Tuning the effective hole mass of Ga3AsP2 (Cmc2_1) by share of Ga replaced by In

Problem: for Ga3AsP2 (Cmc2_1), which share of Ga replaced by In brings the effective hole mass to 0.114 mₑ within 0.006 mₑ? Each trial is a PBE+D3 calculation in GPAW 26.7.0. The structures had been relaxed beforehand with a different method, PBEsol. The search is restricted to 16.7, 66.7, 83.3 and 100 %, since no other settings can be run.

We begin at 66.7 % and obtain 0.146 mₑ. One run above the target fixes no direction, so a second is made at 100 %, giving 0.096 mₑ. The last two runs, joined by a straight line, meet the target at about 88 %. At 83.3 %, the nearest setting, the result is 0.114 mₑ. This is within the tolerance, and the search stops here, after three runs.

All runs described above appear in the table below, in the sequence in which they were carried out.

\begin{tabular}{lr}
\hline
share replaced (\%) & hole mass (mₑ) \\
\hline
66.7 & 0.146 \\
100 & 0.096 \\
83.3 & 0.114 \\
\hline
\end{tabular}